At which biaxial strain in the (001) plane does TiNbN2 (P4/mmm) have an in-plane stress of 11.062 GPa, within 1.000 GPa? Calculations with vdW-DF-cx in VASP provide the answer. We cannot choose the setting freely, because runs are possible only at -1.6, -0.8, +0.8 and +1.6 %.

The search begins at -0.8 %, where the value is -5.996 GPa. Our current result is too low. We know from physics that more stretching needs more tensile stress. This points to +0.8 % as the next setting, and the calculation gives 5.657 GPa. Drawing a straight line through the last two results, we expect the target near +1.54 %. We run the closest available setting, +1.6 %, and obtain 11.003 GPa. Since this lies within the tolerance, no further runs are needed. In total the search took three runs.